This section searches for the pressure that brings the minimum optical phonon frequency of TiO2 (Pnma) to 143.5 cm⁻¹, to within 5.0 cm⁻¹, using PET-OMAD-S calculations in UPET 0.3.1. Only the settings 0, 5, 10 and 20 GPa are available for runs.

At 0 GPa, the first run yields 49.7 cm⁻¹. The first run used a setting at one end of the available range, and its result was too low. Only settings on one side of it remain, so the next run uses 5 GPa, which gives 81.1 cm⁻¹. The result approached the target but fell short, so the search continues at 20 GPa, which gives 144.1 cm⁻¹. The target, 143.5 cm⁻¹, is reached within the tolerance, so the search ends. Interpolated between the runs, the setting that gives exactly 143.5 cm⁻¹ is close to 19.86 GPa.

Below, the same runs are summarized in a single table, ordered as they were carried out.

```
pressure (GPa)  min. optical phonon at Γ (cm⁻¹)
0                                          49.7
5                                          81.1
20                                        144.1
```